# Finding the strain along [0001] under uniaxial stress that gives In2BAs3 (P3m1) its target mean nearest-neighbour distance

The question for In2BAs3 (P3m1) is at which strain along [0001] under uniaxial stress its mean nearest-neighbour distance reaches 2.3602 Å, within 0.0004 Å. We answer it with PBEsol calculations in GPAW. We can run the calculations at -1, -0.5, 0, +0.5 and +1 % and at no other settings.

Our first run is at 0 %. It comes out at 2.3562 Å.

So far the result is too low. We know that stretching a crystal usually moves its atoms apart, so that points to +1 % as the next setting. It gives 2.3604 Å.

That result is within the tolerance, which wraps up the search after two runs.

Interpolated between runs, the setting for exactly 2.3602 Å comes to about +0.952 %.